# Finding the strain along [100] under uniaxial stress that gives Mg6ZnCdO8 (C2/m) a target volume per atom

At which strain along [100] under uniaxial stress does the volume per atom of Mg6ZnCdO8 (C2/m) reach 10.660 Å³, within 0.010 Å³? We answer this with vdW-DF calculations in SIESTA. Calculations can be done at 0, +0.75, +1.5 and +2.25 % only.

First run: 0 %, giving 10.632 Å³. The current result is too low. It is known that stretching a crystal usually gives it more volume. This points to +0.75 %, which gives 10.684 Å³. The target of 10.660 Å³ lies between the results for 0 % and +0.75 %, which are neighbouring settings. Neither result is within the tolerance. The closest is +0.75 %, with 10.684 Å³. A straight line between the two results reaches the target at about +0.40 %.